Runs with PET-OMat-S in UPET were made to find the biaxial strain in the (010) plane at which InOF (Fddd) had a mean nearest-neighbour distance of 2.179 Å, within 0.001 Å. Runs were possible only at the following settings: -0.75, 0, +0.75 and +1.5 %.

The first run, at +0.75 %, gave 2.175 Å. At this point the result was too low. It is known that stretching a crystal usually moves its atoms apart. The search therefore moved to +1.5 %, which gave 2.179 Å. This value was accepted as within the tolerance, which ended the search.